This section finds the strain along [001] under uniaxial stress that gives BaTe (rock salt) a volume per atom of 44.86 Å³. The tolerance is 0.08 Å³. PBE calculations in CP2K are used. Calculations can be done at -2.4, -1.2, 0, +1.2 and +2.4 % only.

First run: -2.4 %, giving 43.61 Å³. So far the value is too low. We know that stretching a crystal usually gives it more volume. The search therefore moves to 0 % and obtains 44.41 Å³. From a straight line through the last two points, the target lies at about +1.4 %. The run at +1.2 % gives 44.82 Å³. This value is within the tolerance of the target. The search took three runs in total.